Finding the pressure that gives Sn3Se2S (P-3m1) a chosen lattice parameter a

Using MACE-MPA-0 in MACE 0.3.16, we look for the pressure that brings the lattice parameter a of Sn3Se2S (P-3m1) to 4.155 Å, within 0.005 Å. Here the calculation accepts only a few settings, namely 0, 1.5, 3 and 4.5 GPa.

The first run, at 0 GPa, gives 4.231 Å. The value so far is too high. Since pressure usually shortens the lattice parameters, we move to 1.5 GPa, which gives 4.190 Å. If we draw a straight line through the last two results, it hits the target near 2.8 GPa. At 3 GPa, the nearest setting, we obtain 4.155 Å. This result meets the target within the tolerance, and the search ends.

We now collect the runs above in one table, keeping the order in which they ran.

| pressure (GPa) | a (Å) |
|---|---|
| 0 | 4.231 |
| 1.5 | 4.190 |
| 3 | 4.155 |